Thickness of a film with (10-10) faces as a control on the ionisation energy of AlSb (wurtzite)

We ask at which thickness of a film with (10-10) faces the ionisation energy of AlSb (wurtzite) reaches 4.83 eV, within 0.02 eV, and answer with PBEsol calculations in VASP 6.6.1. Here the calculation accepts only a few settings, namely 3.8, 7.5, 11.3 and 15.1 Å.

We start with 7.5 Å and obtain 4.94 eV. The value lies above the target. A single run gives no direction, so we add a second run at 15.1 Å, which gives 4.84 eV. That value lies close enough to the target, 4.83 eV, and we stop after two runs.